**The mean nearest-neighbour distance of crystals of four elements: a search for a wanted value**

Using CP2K with PBE+D3(BJ), we calculate the mean nearest-neighbour distance of 16 crystals of four elements one at a time, until one reaches 3.016 Å within 0.060 Å.

For every candidate the mean atomic mass is known in advance, as listed below.

| candidate | structure | mean atomic mass (u) |
|---|---|---|
| Cd4Te2SeS | Pm | 101.98 |
| LiBiH4O4 | P2/m | 28.39 |
| Ga3In2Bi2As3 | R3m | 108.15 |
| Al3BSbAs3 | Ima2 | 54.79 |
| Sb4Te4SeS | Pm | 110.85 |
| Ga3InSb3As | Amm2 | 95.52 |
| LiPH2O2 | C2/m | 11.99 |
| Cd6Te3Se2S | Cm | 103.94 |
| BiSb3Te4Se2 | Cm | 124.26 |
| GaIn3Sb2P2 | Fmm2 | 89.96 |
| Ga3Sb2As4P | R3m | 78.34 |
| Zn6SeSO4 | P-3m1 | 47.28 |
| ZnHgSbI | P3m1 | 128.66 |
| CdSnSbP | R3m | 95.96 |
| LaBiS2O | P4/nmm | 85.60 |
| Cd3HgSe2S2 | Pmm2 | 94.99 |

The choice is guided by what earlier results show for crystals of four elements. Within this group, a higher mean atomic mass mostly comes with a larger mean nearest-neighbour distance.

The calculation for Ga3InSb3As comes first and gives 2.596 Å. This is too low, so we turn to a crystal with a higher mean atomic mass: BiSb3Te4Se2, whose mean atomic mass is 124.26 u. It gives 2.979 Å. The result lies within the tolerance, which makes this the crystal sought. No further candidates need to be checked.